**Finding the thickness of a film with (001) faces that gives SrS (rock salt) the wanted electron affinity**

The question is simple to state: what thickness of a film with (001) faces gives SrS (rock salt) an electron affinity of 2.503 eV, to within 0.007 eV? Calculations with LDA in VASP 6.6.1 provide the answer. The crystal structures used here had already been relaxed with r2SCAN. For this question, I am limited to 9, 12, 14.9 and 17.9 Å.

I begin at 14.9 Å, which gives 2.481 eV. That is too low, and a single run does not tell me which way to go, so I make a second run at 9 Å. It gives 2.366 eV. The last step went the wrong way, so I try 17.9 Å, on the other side. It gives 2.506 eV. That is close enough to the target of 2.503 eV, and I stop after three runs.